This section shows how to search a set of 9 crystals that contain lithium for a formation energy of -0.686 eV/atom, within 0.060 eV/atom. The formation energy of each candidate is calculated in turn with PBE in Quantum ESPRESSO. Before we begin, it is helpful to see the volume per atom of each candidate. The values in the table come from earlier calculations.

```
candidate   structure  volume per atom (Å³)
Li2TiMoO6      P4/mmm                  11.5
LiMg2Ge         F-43m                  19.1
LiScN2O7           C2                  10.3
Li2TaCo3O8       R-3m                   9.9
LiP5           Pna2_1                  19.4
Li2Zn          P6/mmm                  15.3
Li2NiAuO4       I-4m2                   9.9
LiAl2Ir       Heusler                  13.8
CsLiNb2Se6        R32                  25.4
```

Among crystals that contain lithium, a larger volume per atom has mostly gone together with a higher formation energy in earlier results. This helps us decide which candidate to try next. To begin with, we calculate Li2NiAuO4 and find a formation energy of -0.919 eV/atom. This is too low, so we next choose a crystal with a larger volume per atom: LiScN2O7, whose volume per atom is 10.3 Å³. It gives -0.934 eV/atom. Against our expectation, LiScN2O7 takes us further from the target. Evidently the volume per atom does not determine the result on its own. Since the value is too low, the next candidate should have a larger volume per atom. We take Li2TiMoO6 (11.5 Å³) and find -2.237 eV/atom. The result for Li2TiMoO6 has moved away from the target, contrary to the rule of thumb. This shows that the volume per atom is not the only factor that matters. We are below the target, so we look for a larger volume per atom. The choice falls on CsLiNb2Se6, with 25.4 Å³, which gives -0.716 eV/atom. This crystal therefore meets the target of -0.686 eV/atom, and the search is complete. It took four runs.